For VO2 (P4_2/mnm), the question was at which thickness of a film with (100) faces its work function would equal 5.67 eV, within 0.02 eV. It was answered with PBEsol calculations run in Quantum ESPRESSO. The calculations could be set up only at the following settings: 4.5, 6.8, 9.1 and 11.3 Å.

The first calculation was done at 4.5 Å and gave 5.42 eV. The value from the first run, made at the edge of the available settings, was too low. This left settings on one side only. 9.1 Å came next and gave 5.70 eV. Since the results at 4.5 Å and 9.1 Å were on either side of the target, 6.8 Å was tried next and gave 5.66 eV. That value was close enough to 5.67 eV, and the search stopped there, having taken three runs.

The table below gives the full list of runs described above, ordered as they were made.

```json
[
  {"thickness (Å)": 4.5, "work function (eV)": 5.42},
  {"thickness (Å)": 9.1, "work function (eV)": 5.70},
  {"thickness (Å)": 6.8, "work function (eV)": 5.66}
]
```